Which of 12 crystals of space group R-3m has a volume per atom of 18.82 Å³, within 0.70 Å³? Candidates are calculated one at a time with PET-OMAD-S in UPET.

The table gives the known mean atomic mass for every candidate.

| candidate | mean atomic mass (u) |
|---|---|
| GaIn3Cd2O8 | 54.79 |
| Ge3SnC4 | 48.08 |
| Sc2Al3Ga | 40.10 |
| Lu2ZrB6 | 56.22 |
| Sb4C3 | 74.72 |
| In2SbCl | 96.71 |
| MgZnTe2 | 86.22 |
| Cd2SeS | 83.96 |
| CdPb3Te2Se2 | 143.39 |
| LuTlS2 | 110.87 |
| K3Cu3P2 | 46.23 |
| TaWB2 | 96.60 |

Earlier results for crystals of space group R-3m show that those with a higher mean atomic mass mostly have a larger volume per atom. This guides the choice among the candidates.

For Ge3SnC4, the first candidate, the volume per atom is 13.28 Å³. The result is below the target. A higher mean atomic mass is chosen next: Sb4C3, with 74.72 u, which gives 18.47 Å³. This crystal is the one that was sought. Its value matches the target of 18.82 Å³ within the tolerance.